At which thickness of a film with (11-20) faces does the minimum direct gap of BaTlSiH (P3m1) come to 0.716 eV, to within 0.010 eV? We answer this question with PBEsol calculations in VASP. Only the settings 4.5, 6.8, 9 and 11.3 Å may be used for runs. Intermediate values are not accessible.

A first calculation at 4.5 Å gives a value of 0.445 eV. The first run was placed at one end of the range of settings, and its result came out too low. Only settings on one side are left to try, so the search moves to 6.8 Å, which gives 0.553 eV. We have moved the right way but have not yet gone far enough. A run at 9 Å gives 0.676 eV. The change was in the right sense but too small. The next run is therefore made further on, at 11.3 Å, and gives 0.718 eV. This agrees with the target within the tolerance, and the search concludes.